We have 11 crystals of space group R3 and want one whose transverse speed of sound is 2.8 km/s, plus or minus 0.1 km/s. One candidate at a time, we calculate it with PBE in GPAW 26.7.0. The table gives the mean atomic mass for each candidate, which we have already.

| candidate | mean atomic mass (u) |
|---|---|
| AlIn3O6 | 46.74 |
| Mg2ZrHfO6 | 41.43 |
| K3SI | 55.25 |
| AlGaIn2S6 | 51.87 |
| Li3SI | 35.96 |
| MgZnSi2O6 | 24.18 |
| Si5GeSnC5 | 32.65 |
| ZnCdSn2O6 | 51.12 |
| CaCdSn2O6 | 48.59 |
| MgCdSn2O6 | 47.01 |
| Ba2SrAl3Ge3H3 | 55.34 |

The choice is guided by earlier results for crystals of space group R3, in which a higher mean atomic mass mostly came with a lower transverse speed of sound.

First we calculate MgZnSi2O6. The result is 4.6 km/s. The value is above the target, so we move to Mg2ZrHfO6, with its higher mean atomic mass of 41.43 u. It gives 3.5 km/s. If we draw a straight line through the last two points, the target sits at a mean atomic mass near 52.41 u. The closest remaining candidate is AlGaIn2S6, at 51.87 u, which gives 2.6 km/s. The linear estimate says a mean atomic mass of about 49.55 u. The best match left is CaCdSn2O6, with 48.59 u, and it comes out at 2.9 km/s. So this crystal is the match, and the search ends after four runs.